Among 14 crystals that contain copper, we want one whose formation energy comes to −0.3314 eV/atom, within 0.0300 eV/atom. Calculations run one candidate at a time with r2SCAN in VASP.

From earlier calculations, the mean nearest-neighbour distance is already known for every candidate:

\begin{tabular}{lr}
\hline
candidate & mean nearest-neighbour distance (Å) \\
\hline
FeCu3 (Cu3Au type) & 2.5592 \\
CuAgHgSnS4 (I-4) & 2.3782 \\
ZnCu2SiSe3S (P1) & 2.2674 \\
GaCuSeO (P3m1) & 2.0357 \\
LiCu4S4 (P-3m1) & 2.2597 \\
CuAg3 (Cu3Au type) & 2.8249 \\
Cu2HgSiTe4 (I-42m) & 2.5964 \\
CuAgHgGeSe4 (Ama2) & 2.4446 \\
CuAgHgSiSe4 (I-4) & 2.4075 \\
CuP2 (P2\_1/c) & 2.2092 \\
In8Cu2AgAu (P422) & 2.8441 \\
CsCu4Se3 (P4/mmm) & 2.5888 \\
CuRh2S4 (spinel) & 2.3003 \\
Ba2LaTaCu2O8 (P4/mmm) & 2.1459 \\
\hline
\end{tabular}

Among crystals that contain copper, a larger mean nearest-neighbour distance has mostly gone with a higher formation energy in earlier results. We use that to guide the choice. The search begins with FeCu3. Its formation energy is 0.2207 eV/atom. The value lies above the target, and CuAgHgSnS4, whose mean nearest-neighbour distance of 2.3782 Å is smaller, is tried next. The result is −0.3509 eV/atom. With that, the crystal we were after is found, after two runs.